The goal is the share of O replaced by S that brings the lattice parameter a of Sr2CuO3 (Immm) to 3.75 Å, with a tolerance of 0.03 Å. The runs use r2SCAN in VASP. The available runs cover 0, 33.3, 66.7 and 100 % and no other settings.

At 66.7 %, the first calculation yields 3.91 Å. The value lies above the target. A single run gives no direction, so we try 100 % next and obtain 4.07 Å.

A straight line through the last two runs reaches the target at about 33 %. The nearest available setting is 33.3 %, which gives 3.77 Å. With the result inside the tolerance around the target of 3.75 Å, the search finishes after three runs.